**How I found the biaxial strain in the (0001) plane for a chosen density of states near the Fermi level in SiGe5C2 (R3m)**

At what biaxial strain in the (0001) plane does SiGe5C2 (R3m) reach a density of states near the Fermi level of 0.08 states/eV per atom, within 0.01 states/eV per atom? I worked it out with PBEsol calculations in Quantum ESPRESSO. I can only run the calculations at -2, -1, 0, +1 and +2 %, so the answer has to come from one of those settings.

At 0 % the first calculation gives 0.12 states/eV per atom. That is too high, and one run doesn't tell me which way to go, so I made a second run at -2 %. It gives 0.17 states/eV per atom. Linearly, the last two runs point to about +1.6 %. I used +2 %, the nearest available setting, which comes out at 0.08 states/eV per atom. Since this is within the tolerance, I ended the search here.